Which of 9 crystals that contain silver has a formation energy of -2.15 eV/atom, within 0.05 eV/atom? The formation energy is determined for one candidate at a time with VASP using PBE+U. Listed below is the known mean atomic mass of each candidate crystal.

```
candidate   structure  mean atomic mass (u)
LiV2AgO6         C2/c                 31.27
NiAg2SiO4          Pc                 45.81
TiNiAgO4         Imma                 39.78
Ni5AgF12         Cmmm                 34.96
ScCoAgF6         P321                 36.19
CrAgAuO4         Pnma                 60.12
CrAg2I6O18        R-3                 48.78
Eu2AgSi3         Fddd                 82.67
Na2FeAgO3      P2_1/c                 36.81
```

Since earlier results for crystals that contain silver show that those with a higher mean atomic mass mostly have a higher formation energy, the mean atomic mass of each candidate offered a guide to where its formation energy would lie.

Calculated first, CrAg2I6O18 has a formation energy of -0.87 eV/atom. The value lies above the target, which points to a candidate whose mean atomic mass is lower. For LiV2AgO6, with 31.27 u, the result is -2.10 eV/atom. As this result meets the target within the tolerance, this crystal is the one being looked for, and the search was complete after two runs.